**Screening crystals of space group Ibam for a chosen value of band gap**

Which of these 8 crystals of space group Ibam has a band gap of 1.39 eV, within 0.03 eV? I answered this with PBEsol calculations in VASP, one candidate after another.

Below are the candidates with their known mean atomic mass.

\begin{tabular}{lr}
\hline
candidate & mean atomic mass (u) \\
\hline
Tl2Au2SnS4 & 117 \\
LiAg3S2 & 66 \\
Na3CuO2 & 27 \\
Tl2Ag2SnS4 & 97 \\
Ba2ZnAs2 & 98 \\
Na3AlP2 & 26 \\
Na2CdSe2 & 63 \\
Tl2Cu2SnS4 & 87 \\
\hline
\end{tabular}

The choice is guided by earlier results for crystals of space group Ibam, where a higher mean atomic mass has mostly come with a smaller band gap.

1. Starting with Tl2Ag2SnS4, I obtain a band gap of 0.97 eV.
2. That is too low, so I take a crystal with a lower mean atomic mass: LiAg3S2, with 66 u. It gives 1.39 eV.

That matches the target of 1.39 eV, so the search ends here after two runs.